We searched 9 crystals that contain cobalt for one with a net spin moment per atom of 0.474 μB, within 0.070 μB. Each candidate was calculated in turn with LDA in FLEUR. We list below the density of states near the Fermi level of each candidate. The values come from earlier calculations.

```json
[
  {"candidate": "Fe2Co2Pt", "structure": "I4mm", "DOS within 0.2 eV of the Fermi level (states/eV per atom)": 0.94},
  {"candidate": "Fe5Co3Pd2", "structure": "P4/mmm", "DOS within 0.2 eV of the Fermi level (states/eV per atom)": 0.85},
  {"candidate": "Fe5Co3Pt2", "structure": "P4/mmm", "DOS within 0.2 eV of the Fermi level (states/eV per atom)": 0.98},
  {"candidate": "AlCo6W", "structure": "P4/mmm", "DOS within 0.2 eV of the Fermi level (states/eV per atom)": 1.18},
  {"candidate": "Fe2Co", "structure": "Cmmm", "DOS within 0.2 eV of the Fermi level (states/eV per atom)": 0.83},
  {"candidate": "AlCo2Mo", "structure": "Heusler", "DOS within 0.2 eV of the Fermi level (states/eV per atom)": 1.17},
  {"candidate": "Mn2Fe5Co3", "structure": "P4/mmm", "DOS within 0.2 eV of the Fermi level (states/eV per atom)": 1.37},
  {"candidate": "FeCoNi2", "structure": "C2/m", "DOS within 0.2 eV of the Fermi level (states/eV per atom)": 1.24},
  {"candidate": "NbAlCo6", "structure": "P4/mmm", "DOS within 0.2 eV of the Fermi level (states/eV per atom)": 1.27}
]
```

Earlier results for crystals that contain cobalt show that those with a higher density of states near the Fermi level mostly have a smaller net spin moment per atom. We used this to guide the choice.

1. The first calculation, for AlCo6W, gives 0.071 μB.
2. The value is too low. The next candidate, AlCo2Mo, has a lower density of states near the Fermi level of 1.17 states/eV per atom and gives 0.432 μB.

This is the crystal that was sought.